This search concerns Zn3CdO4 (Cm): which biaxial strain in the (001) plane gives a density of 5.722 g/cm³, within 0.007 g/cm³? Each run is a PBE calculation in VASP 6.6.1. Only the settings 0, +0.75, +1.5 and +2.25 % are available, so the search is limited to these values.

The search opens with a run at 0 %, which gives 5.743 g/cm³. So far the result is too high. We know that stretching a crystal usually lowers its density, so the next run uses +0.75 %. It gives 5.706 g/cm³. We end the search without a match. The neighbouring settings 0 % and +0.75 % bracket the target of 5.722 g/cm³, yet both miss the tolerance. +0.75 % comes closest, giving 5.706 g/cm³, and a linear estimate puts the target at about +0.43 %.